We want to know at which biaxial strain in the (100) plane the in-plane stress of Cu2SnS3 (Cc) reaches -2.18 GPa, within 0.20 GPa. We answer this with PBE+D3 calculations in SIESTA. Runs are available at -1.6, -0.8, +0.8 and +1.6 % and at no other settings.

A first calculation at +0.8 % returns 1.09 GPa.
The value obtained so far is too high. Since more stretching needs more tensile stress, the next run uses -0.8 %, which gives -1.13 GPa.
From the last two results, a linear estimate places the target at roughly -1.56 %. The run at -1.6 %, the nearest available setting, yields -2.27 GPa.
That is within the tolerance, and the search stops here, after three runs in total.

The following table gathers the runs described above, kept in the order in which they were done.

| strain (%) | in-plane stress (GPa) |
|---|---|
| 0.8 | 1.09 |
| -0.8 | -1.13 |
| -1.6 | -2.27 |